# Setting the Drude plasma energy of TiRu (CsCl type) through the pressure

The task is set for TiRu (CsCl type). At which pressure does its Drude plasma energy come to 4.87 eV, within 0.01 eV? Calculations with r2SCAN in the unnamed code are used to answer this. No settings other than 0, 1.5, 3 and 4.5 GPa can be used for the runs.

The starting point is 0 GPa. There, 4.70 eV is found.
Too low a value was returned by the first run. That run had been made at an extreme setting. For this reason the remaining candidates all lie on one side, and 3 GPa is taken next. The result is 4.81 eV.
The target is placed at about 4.6 GPa by a straight line through the last two runs. The run at 4.5 GPa, the nearest setting, gives 4.86 eV.
The target of 4.87 eV is therefore reached within the tolerance. The search stops here.